Target: density of Ti2N (I4_1/amd) equal to 4.92 g/cm³ within 0.01 g/cm³, varying biaxial strain in the (001) plane. Method PBEsol, code CP2K. There are no runs outside -2.4, -1.6, -0.8 and 0 %, so intermediate settings cannot be checked.

The initial calculation at -1.6 % gives 5.02 g/cm³. Current result: too high. Stretching a crystal usually lowers its density, so the correction points one way, and 0 % is the next run. It gives 4.90 g/cm³. The target lies between the results at -1.6 % and 0 %, so next is -0.8 %: 4.96 g/cm³. Neither -0.8 % nor 0 % gets within the tolerance, although the two are neighbours and their results enclose 4.92 g/cm³. Closest: 0 % (4.90 g/cm³). If the value varied linearly between them, the target would be reached at about -0.27 %.